# Finding the strain along a shortest lattice vector under uniaxial stress at which Pb2SeS (single layer) reaches a target band gap

Using vdW-DF-cx in VASP, we search for the strain along a shortest lattice vector under uniaxial stress at which the band gap of Pb2SeS (single layer) equals 1.12 eV to within 0.02 eV. Before these calculations were made, the crystal structures had been relaxed with a different method, PBEsol. Here the choice is limited: a run can be performed at 0, +1, +2 and +4 %, and at no other setting.

Our first run is made at 0 % and returns 1.32 eV. A value that is too high at an end of the range tells us which way to go, since settings exist on one side only. The next step is +1 %, and this run gives 1.21 eV.

If we draw a straight line through the last two results, it meets the target at roughly +1.8 %. We therefore run at +2 %, the closest setting available, and obtain 1.11 eV. That falls within the tolerance, so no further runs are needed, and the search is complete after three runs.